### Locating the share of Sn replaced by Si at which Ge5Sn3 (Amm2) attains a given mean nearest-neighbour distance

We seek the share of Sn replaced by Si at which the mean nearest-neighbour distance of Ge5Sn3 (Amm2) equals 2.500 Å to within 0.010 Å. The calculations use PBE as implemented in the unnamed code. Runs are limited to 0, 33.3, 50, 83.3 and 100 %, and no intermediate settings are available.

A first calculation is made at 100 % and gives 2.421 Å. A value that is too low at the outermost setting leaves only one direction for the search. The next run therefore used 83.3 %, and the value obtained was 2.445 Å. Drawing a straight line through the two most recent points gives about 45 % for the target. The closest setting we can use is 50 %, and it yields 2.475 Å. The last two results define a straight line that meets the target at about 22 %. At 33.3 %, the nearest setting available, the value is 2.532 Å. The settings 33.3 % and 50 % are neighbours, and their results bracket the target of 2.500 Å. Neither result is within the tolerance, so no setting satisfies the search. The best available is 50 %, which gives 2.475 Å, while a linear estimate places the target at about 43 %.

All runs mentioned in this section appear in the table that follows, arranged in the order of their execution.

```
share replaced (%)  mean nearest-neighbour distance (Å)
100                                               2.421
83.3                                              2.445
50                                                2.475
33.3                                              2.532
```